Calculations with PET-OMAD-S, carried out in UPET, were used to determine the thickness of a film with (11-20) faces at which the surface energy of MgSiN2 (P3m1) equals 0.88 J/m² within 0.01 J/m². The search is restricted to the computed settings, namely 6.2, 7.7, 9.3 and 10.8 Å.

The run at 9.3 Å, the first of the series, gives 0.92 J/m². The value is too high, and a single point does not indicate the direction of change. A second run at 7.7 Å gives 1.01 J/m². The direction of the last step was wrong, so 10.8 Å is tried next, with a result of 0.88 J/m². This value lies within the tolerance of the target, and the search stops after three runs.

The table below summarises the runs described above, listed in the sequence in which they were made.

```
thickness (Å)  surface energy (J/m²)
9.3                             0.92
7.7                             1.01
10.8                            0.88
```